Data on BaSrCuO3 (Imm2): biaxial strain in the (001) plane and the resulting in-plane stress

At which biaxial strain in the (001) plane does the in-plane stress of BaSrCuO3 (Imm2) come to 2.908 GPa, within 0.300 GPa? Calculations with SevenNet-0+D3(BJ) in SevenNet 0.13.0 are used to answer this. Calculations are available only at the following settings: -2, -1, +1 and +2 %.

The first run, at +1 %, gives 1.529 GPa. Because more stretching needs more tensile stress, a value that is too low points the search towards +2 %, where the result is 2.887 GPa. This is within the tolerance, and the search ends after two runs.